We searched for the biaxial strain in the (100) plane that gave BiO2 (C2/c) a density of 8.88 g/cm³, within 0.04 g/cm³. The calculations used r2SCAN in VASP. We could run the calculations at -3, -1.5, 0, +1.5 and +3 % and at no other settings.

First we tried -1.5 %. That gave 9.53 g/cm³.

Stretching a crystal usually lowers its density. The value so far was too high, so this fixed the side to search. We ran +1.5 % and obtained 9.12 g/cm³.

From the last two runs, a straight line gave about +3.3 %. We took +3 %, the closest available. It gave 8.91 g/cm³.

This was within the tolerance. The search stopped.